Finding a target Fermi velocity among crystals of the CdI2 type

The goal is a Fermi velocity of 5.67 ×10⁵ m/s, within 0.10 ×10⁵ m/s. The candidates are 8 crystals of the CdI2 type. We calculate them one after the other with PBE+SOC, using FLEUR. Structure relaxation was a separate step. It used another method, PBEsol.

We already know the mean atomic mass of all candidates. The table gives it.

```
candidate  mean atomic mass (u)
LiSi2                     21.04
CaSi2                     32.08
BaSi2                     64.50
TiNb2                     77.89
TiMo2                     79.92
TiW2                     138.52
MgSi2                     26.82
SrSi2                     47.93
```

We use a trend from earlier results. In crystals of the CdI2 type, a higher mean atomic mass usually comes with a lower Fermi velocity.

The search begins with SrSi2, which gives 6.23 ×10⁵ m/s.

The value is above the target. So the next crystal should have a higher mean atomic mass. BaSi2 has 64.50 u, and it gives 5.70 ×10⁵ m/s.

This is the crystal we were looking for.